**Volume per atom of Ti2Ag (I4/mmm) as a function of biaxial strain in the (001) plane**

This search determines the biaxial strain in the (001) plane that gives Ti2Ag (I4/mmm) a volume per atom of 16.587 Å³ within 0.020 Å³. Each run is a PBEsol calculation in ABINIT. No runs can be made at settings other than -1, 0, +1 and +2 %.

The initial run is at +2 %. It gives 16.788 Å³. The next run uses +1 % and gives 16.717 Å³. It was chosen because the value so far is too high and stretching a crystal usually gives it more volume.

A linear estimate based on the last two runs gives roughly -0.8 %. The next run uses -1 %, nearest to that, and yields 16.539 Å³. A straight line through the last two runs reaches the target at about -0.5 %. The nearest available setting is 0 %, which gives 16.636 Å³. Between -1 % and 0 % no further setting is available, and the target of 16.587 Å³ falls between their results. Neither is close enough. -1 % comes nearest with 16.539 Å³. A linear estimate puts the target at roughly -0.5 %.